Here we search for the strain along [010] under uniaxial stress that gives Cu3Au4PdSn4 (C2/m) a uniaxial stress of 1.46 GPa, within 0.10 GPa, using PBE in VASP 6.6.1. The choice is limited to -1.6, -0.8, +0.8 and +1.6 %, the only settings at which runs can be made.

We start at -0.8 % and get -0.78 GPa. So far the result is too low. We know that more stretching needs more tensile stress, so we move to +1.6 % and get 1.49 GPa. The result is within the tolerance, so no more runs are needed. The search took two runs. An interpolation between the runs puts exactly 1.46 GPa at about +1.568 %.